To determine the pressure at which VPt (Pmma) attains a lattice parameter a of 4.3331 Å, within 0.0020 Å, a series of mBEEF calculations was carried out in VASP. Only the settings 0, 2.5, 5 and 10 GPa can be examined, as the runs are restricted to these values.

The search begins at 0 GPa, where the value is 4.3421 Å. It is known that pressure usually shortens the lattice parameters. As the result so far was too high, the search continued with 5 GPa, yielding 4.3195 Å. A linear estimate based on the two most recent runs places the target near 2.0 GPa, so the next calculation is made at 2.5 GPa, the closest available setting. It yields 4.3319 Å. This lies within the tolerance, and the search ended there.